The task is to find the biaxial strain in the (010) plane that brings the minimum direct gap of Si2GeO6 (C2) to 4.64 eV, within 0.01 eV. Each run is a calculation with PBE in CP2K 2026.2. Only the settings 0, +0.5, +1 and +1.5 % are available for the calculations.

Step 1: run at 0 %. The value is 4.66 eV. The first setting lies at the end of the range. Its value is too high. So the search continues on the one side that is left, with +0.5 %. This gives 4.64 eV. The value matches the target within the tolerance. The search is complete after two runs.